A crystal with the wanted density of states near the Fermi level among films that contain palladium

Which of the 11 films that contain palladium has a density of states near the Fermi level of 0.64 states/eV per atom, give or take 0.04 states/eV per atom? I checked one candidate at a time with PBEsol calculations in the unnamed plane-wave code.

From calculations done before, the mean nearest-neighbour distance of each candidate is as follows:

```
candidate           crystal structure                     film  mean nearest-neighbour distance (Å)
Hf2Pd(100)                          –   8 Å, Pd at the surface                                2.777
MnCrNiPd(110)                       –   8 Å, Cr at the surface                                2.476
PdPt(101)                      P4/mmm                    6.7 Å                                2.714
Co4Pd2Pt(100)                       –  10 Å, Pt at the surface                                2.463
Pd2SiGe(010)                   Pmc2_1                   18.5 Å                                2.440
Cu2Au3Pd5(110)                      –  10 Å, Cu at the surface                                2.669
Fe3NiPdPt(010)                   Amm2                    3.7 Å                                2.433
Y3Ga3Pd2Pt4(10-10)                  –  11 Å, Pd at the surface                                2.638
Co2Pd4Si3(010)                   Amm2                   20.6 Å                                2.334
Ni2PdPtSi4(010)                     –  12 Å, Pd at the surface                                2.319
Au3Pd5Pt2(110)                      –  10 Å, Pt at the surface                                2.748
```

Earlier results for films that contain palladium show that those with a larger mean nearest-neighbour distance mostly have a higher density of states near the Fermi level as well, so I used that to guide the choice.

Starting with Ni2PdPtSi4(010), I got a density of states near the Fermi level of 0.46 states/eV per atom.

With the result too low, Co2Pd4Si3(010) came next because of its larger mean nearest-neighbour distance (2.334 Å). It gave 0.62 states/eV per atom.

Since this is within the tolerance, this crystal is the answer, found after two runs.